# Target density for Ta (bcc): search over the share of Ta replaced by Ti

This section finds the share of Ta replaced by Ti that gives Ta (bcc) a density of 16.99 g/cm³. The tolerance is 0.60 g/cm³. EAM calculations in LAMMPS 22 Jul 2025 are used. The available settings are 0, 25, 50, 75 and 100 %. No other settings can be run.

The search begins at 75 %, which gives 7.58 g/cm³. Too low. A second run at 100 % is needed to see the trend. It gives 4.46 g/cm³. The direction was wrong. At 50 %, on the other side, the result is 10.64 g/cm³. The direction was right, the step too short. We continue to 25 % and get 13.70 g/cm³. The last step went the right way but not far enough. The next run is at 0 %. It gives 16.68 g/cm³. This is within the tolerance, so the search ends.